# Rb2Se (antifluorite): biaxial strain in the (001) plane needed for a chosen mean nearest-neighbour distance

Target: a mean nearest-neighbour distance of 3.4405 Å for Rb2Se (antifluorite), within 0.0020 Å, to be reached by adjusting the biaxial strain in the (001) plane. Runs use PET-OMat-S+D3(BJ) in UPET. Calculations are available at -2.25, -1.5, -0.75 and 0 % and at no other settings.

The first run, at 0 %, gives 3.4599 Å. Current result too high, and stretching a crystal usually moves its atoms apart, so the search moves to -0.75 %. Result: 3.4498 Å.

Following a straight line through the last two runs, about -1.44 % should hit the target. At -1.5 %, the nearest setting available, the result is 3.4396 Å. This is within the tolerance, so the search ends.

Runs described so far, listed in the order made:

<table>
<tr><th>strain (%)</th><th>mean nearest-neighbour distance (Å)</th></tr>
<tr><td>0</td><td>3.4599</td></tr>
<tr><td>-0.75</td><td>3.4498</td></tr>
<tr><td>-1.5</td><td>3.4396</td></tr>
</table>